Problem: which of 13 crystals of space group Pm has an effective hole mass of 1.37 mₑ, within 0.05 mₑ? The effective hole mass is calculated with PBE in VASP 6.6.1, one candidate at a time.

From earlier calculations, the candidates have the band gaps shown in the table.

| candidate | band gap (eV) |
|---|---|
| Ba2ZnCdSe2O2 | 0.503 |
| YAlGa3In3N8 | 0.625 |
| Zn3CdSe2S2 | 0.843 |
| Cd3HgSeS3 | 0.444 |
| AlGa3In2N6 | 0.557 |
| Sc3Al3In2N8 | 1.723 |
| Al12Sb2As9P | 1.202 |
| YAl3N4 | 2.205 |
| Zn3GeTeSe2S | 0.719 |
| SrPbS2O6 | 3.664 |
| Zn8Te3Se3S2 | 0.486 |
| Ga2BP3 | 0.742 |
| In4Te2SeS | 0.715 |

Guide for the choice: in earlier results for crystals of space group Pm, the effective hole mass is mostly larger where the band gap is larger. Starting with Zn3CdSe2S2, the result is 0.27 mₑ. To bring the value up, YAl3N4 is taken next, since its band gap is larger (2.205 eV). The result is 1.80 mₑ. A straight line through the last two results puts the target at a band gap of about 1.822 eV. Of the crystals left, Sc3Al3In2N8 comes nearest (1.723 eV) and gives 0.68 mₑ. Answer: none of the remaining candidates. To reach the target of 1.37 mₑ, the wanted crystal would need a band gap from 1.723 eV to 2.205 eV, judging by the results so far and the rule used in the search. No untried candidate lies in that range. The nearest result came from YAl3N4, at 1.80 mₑ.